Tuning the mean nearest-neighbour distance of AlGaBi2 (P-4m2) by share of Bi replaced by As

At which share of Bi replaced by As does the mean nearest-neighbour distance of AlGaBi2 (P-4m2) reach 2.511 Å, within 0.020 Å? PET-OMat-S calculations in UPET answer this. Runs can be done only at 0, 25, 50, 75 and 100 %.

We start at 0 % and obtain 2.798 Å.
The first run used an end setting of the range and its result was too high, so only settings on one side remain. The next is 25 %, which gives 2.625 Å.
A straight line through the last two runs reaches the target near 41 %. The nearest available setting is 50 %, which gives 2.576 Å.
The linear estimate from the last two runs is about 83 %, so the next run is at 75 %, the closest available setting: 2.524 Å.
That meets the target 2.511 Å within the tolerance. Search complete after four runs.